How to screen crystals that contain nitrogen for a target mean nearest-neighbour distance

This search goes through 17 crystals that contain nitrogen to find one with a mean nearest-neighbour distance of 1.3964 Å, within 0.0100 Å. The mean nearest-neighbour distance is calculated with MACE-MPA-0 in MACE, one candidate at a time. We already know the mean atomic mass of all candidates. It is listed below.

| candidate | mean atomic mass (u) |
|---|---|
| Ca2VN3 (C2/c) | 28.85 |
| Hf5SnN6 (C2/m) | 91.27 |
| InAlN2 (Pmc2_1) | 42.45 |
| Ca2ZnN2 (I4/mmm) | 34.71 |
| Ta2NbN3 (Ima2) | 82.80 |
| V2InN (P6_3/mmc) | 57.68 |
| AlInC3N6 (R3c) | 23.81 |
| Hf3TiN2 (Amm2) | 101.89 |
| In4Sb3N (P-4m2) | 104.82 |
| Zr2V3N5 (R-3m) | 40.53 |
| ZrWN2 (P-6m2) | 75.77 |
| ScAl3In2N6 (P3m1) | 36.63 |
| ScAlGa2N4 (P3m1) | 33.43 |
| TaWN2 (P3m1) | 98.20 |
| W5N6 (P6_3/mcm) | 91.20 |
| Lu3GeN3O2 (Fmm2) | 74.62 |
| Al3SbPN (P3m1) | 41.28 |

Here a trend helps: among crystals that contain nitrogen, a higher mean atomic mass mostly goes with a larger mean nearest-neighbour distance, according to earlier results. This guides which candidate to try next.

We begin with Hf3TiN2. Its calculated mean nearest-neighbour distance is 2.1732 Å.

Because the result is too high, we choose AlInC3N6, whose mean atomic mass of 23.81 u is lower. Its result is 1.3897 Å.

This crystal matches the target, which ends the search after two runs.